# Finding the share of C replaced by P that gives Zr3Ta4C7 (C2/m) a target lattice parameter b

We determine the share of C replaced by P at which the lattice parameter b of Zr3Ta4C7 (C2/m) reaches 3.2274 Å within 0.0020 Å, using PET-OMat-S calculations in UPET. Within this study, simulations are restricted to 0, 4.76, 7.14 and 14.29 %.

We start at 14.29 % and obtain 3.2719 Å. An initial calculation at the limit of the range gave a value above the target. Only settings in one direction are therefore left, and 7.14 % follows with 3.2652 Å. The last step went the right way but not far enough, so 0 % is next. It gives 3.2268 Å. The result agrees with the target of 3.2274 Å within the tolerance, and the search is complete. An interpolation between the runs places the exact value of 3.2274 Å near 0.11 %.